We looked for the biaxial strain in the (0001) plane that brings the minimum direct gap of BiI3 (P-3) to 2.41 eV (tolerance 0.01 eV), calculating with PBE+D3(BJ) in VASP. We can carry out calculations at 0, +1.2, +2.4 and +3.6 %, and at no other settings.

A first calculation at 0 % yields 2.46 eV.

Starting from an extreme setting gave a value above the target. That leaves only the settings on one side, and +1.2 % comes next, at 2.41 eV.

Close enough to 2.41 eV, so the search is complete.